A search among crystals of space group I-4 that contain nitrogen for a prescribed band gap

Which of 11 crystals of space group I-4 that contain nitrogen has a band gap of 1.4 eV (tolerance 0.1 eV)? Candidates are evaluated sequentially with PBEsol in GPAW 26.7.0. Known values of mean atomic mass for all candidates are as follows.

```
candidate   mean atomic mass (u)
TlGe2BiN4                  76.83
TlGe2SbN4                  65.93
ZnCdC4S4N4                 29.29
Ca2TiGeN4                  32.09
AlNO4                      17.50
Ge5SnN8                    42.42
HfSi4GeN8                  33.97
HfGe5N8                    46.69
Hf5SiN8                    73.76
ZnGeSn2N4                  53.93
Si2GeSnN4                  37.94
```

Earlier results for crystals of space group I-4 that contain nitrogen show that a higher mean atomic mass mostly accompanies a smaller band gap. This trend guides the choice of candidates. The first calculation, for ZnCdC4S4N4, yields 3.5 eV. The next candidate, ZnGeSn2N4, has a higher mean atomic mass of 53.93 u, chosen because the last result was too high. Its result is 0.0 eV. The last two points, taken as linear, give a mean atomic mass of about 44.07 u for the target. The nearest remaining candidate, Ge5SnN8 with 42.42 u, gives 1.4 eV. This crystal is therefore identified as the one sought, and no further candidates are examined.